The goal here is to find the biaxial strain in the (001) plane at which Rh (fcc) has a volume per atom of 13.352 Å³, within 0.020 Å³. We answer this with PBEsol, using the unnamed code. Keep in mind that the settings are fixed in advance. Only -1.5, -0.75, 0, +0.75 and +1.5 % can be used.

The search begins with a run at −0.75 %, which gives 13.395 Å³.

We know that stretching a crystal usually gives it more volume. With the current value too high, this points to −1.5 % as the next setting, which gives 13.286 Å³. Neither −1.5 % nor −0.75 % gives a result within the tolerance, although 13.352 Å³ lies between their results and no setting exists between them. Of the two, −0.75 % is closer, with 13.395 Å³. If we draw a straight line between the two results, it meets the target at about −1.05 %.